**Setting the mean nearest-neighbour distance of BN (single layer) by varying the biaxial strain in its plane**

For BN (single layer), we look for the biaxial strain in its plane that brings the mean nearest-neighbour distance to 1.468 Å, within 0.002 Å. The runs are done with GFN1-xTB in tblite. Runs can only be done at 0, +0.75, +1.5 and +2.25 %. Nothing in between is available.

A first run at 0 % gives a value of 1.445 Å. The value so far is too low. Since stretching a crystal usually moves its atoms apart, the next run moves to +0.75 %, which gives 1.456 Å.

From a linear estimate through the last two points, the target lies near +1.57 %. The closest available setting, +1.5 %, yields 1.467 Å. The target of 1.468 Å is met within the tolerance, and the search finishes after three runs.